Among 13 crystals of space group P-6m2, one with a band gap of 2.5 eV, within 0.2 eV, was searched for by calculating candidates one by one with G0W0@PBE in ABINIT 10.8.3. Prior to these calculations, all structures were relaxed with PBE. The mean atomic mass of each candidate is already known and listed below.

| candidate | mean atomic mass (u) |
|---|---|
| InAlN2 | 42.45 |
| RbPb2PBr2 | 115.11 |
| Na3BrCl2 | 36.63 |
| Y2Se2S | 73.56 |
| CsBa2PCl2 | 84.91 |
| La2Se2S | 93.56 |
| YBe2N2Cl | 28.40 |
| LiInO2 | 38.44 |
| Ag3BrCl2 | 79.07 |
| LiScO2 | 20.97 |
| CsBa2AsCl2 | 92.23 |
| RbBa2PCl2 | 77.00 |
| Be2GaN2Cl | 25.20 |

In earlier results for crystals of space group P-6m2, those with a higher mean atomic mass were mostly found to have a smaller band gap, and the candidates were selected accordingly. For RbBa2PCl2, the first candidate, the calculated band gap is 2.2 eV. The result falls short of the target. Moving to a lower mean atomic mass, we calculated Y2Se2S (73.56 u) and obtained 2.1 eV. The result for Y2Se2S moved away from the target, contrary to the rule of thumb, so the mean atomic mass is evidently not the only factor. The search continues. Being too low, the value calls for a lower mean atomic mass. For InAlN2, with 42.45 u, the result is 1.3 eV. Moving away from the target, the result of InAlN2 shows that the mean atomic mass is not the only relevant factor. We continued with further candidates. Next, Be2GaN2Cl was chosen for its lower mean atomic mass of 25.20 u, since the previous value was too low. It yields 2.5 eV. This crystal is therefore the one sought, and the search ended after four runs.